At which biaxial strain in the (10-10) plane does the band gap of Ga3AlN4 (P3m1) reach 2.43 eV, to within 0.01 eV? Calculations with BLYP+D3 in SIESTA can answer that. The structures themselves come from an earlier relaxation with PBEsol. Runs are possible at -0.5, 0, +0.5 and +1 %, and at no other settings.

At 0 %, the starting point, the result is 2.52 eV.

With the value too high and no direction yet known, the next calculation goes to +0.5 %. It returns 2.43 eV.

That is within the tolerance, so the search ends after two runs.